### Films with (110) faces screened for a target electron affinity

One candidate at a time, HSE06+D3(BJ) calculations in VASP are used to find which of 15 films with (110) faces reaches an electron affinity of 3.44 eV, to within 0.10 eV. The crystal structures had been relaxed beforehand with PBEsol.

The table below lists the band gap for each candidate, as obtained in earlier calculations.

```
candidate      crystal structure                     film  band gap (eV)
CdGeAs2(110)               I-42d                    6.3 Å            0.9
GaCuSe2(110)               I-42d                    5.9 Å            1.5
LiCl(110)              rock salt                   14.3 Å            6.4
SiC(110)             zinc blende          9.2 Å, H-capped            3.0
InSb(110)            zinc blende                    4.6 Å            1.7
Zn5Se2S3(110)                  –  10 Å, Se at the surface            3.3
BAs(110)                       –  14 Å, As at the surface            1.0
InAs(110)            zinc blende                   12.9 Å            1.2
LiAsSe2(110)                C2/m                    5.4 Å            0.7
ZnS(110)             zinc blende                    3.8 Å            4.0
SrTe(110)              rock salt                    9.4 Å            2.5
CuI(110)             zinc blende                    4.2 Å            3.3
Zn5S3O2(110)                   –   10 Å, O at the surface            2.5
SnC(110)             zinc blende          8.9 Å, H-capped            2.6
AlSb(110)            zinc blende                    6.5 Å            0.3
```

For films with (110) faces, a larger band gap has mostly been found together with a smaller electron affinity in earlier results. The next candidate was selected on this basis.

GaCuSe2(110) is calculated first: 4.54 eV.

This is too high, so a crystal with a larger band gap is taken next: SiC(110), with 3.0 eV. It gives 2.77 eV.

Below target, hence a candidate with a smaller band gap: InSb(110) (band gap 1.7 eV) gives 3.42 eV.

InSb(110) gives 3.42 eV, which is accepted.